This search uses PBEsol in GPAW 26.7.0 with local orbitals to find out at which thickness of a film with (11-20) faces the ionisation energy of Li2HCl (R-3m) comes to 5.197 eV, within 0.020 eV. For the record, r2SCAN was used to relax the crystal structures before these values were calculated. For this, the options are 5, 8.3, 11.6 and 15 Å, with nothing outside that list.

The first run, at 5 Å, gives 4.797 eV. Run one used an extreme setting, and its value was too low. That leaves settings on one side only, and 8.3 Å comes next, giving 4.988 eV. Right direction, but still short of the target. The next run is further along, at 11.6 Å, and gives 5.120 eV. The result moved toward the target without reaching it, so 15 Å comes next. It gives 5.208 eV. This is close enough to 5.197 eV, and the search ends.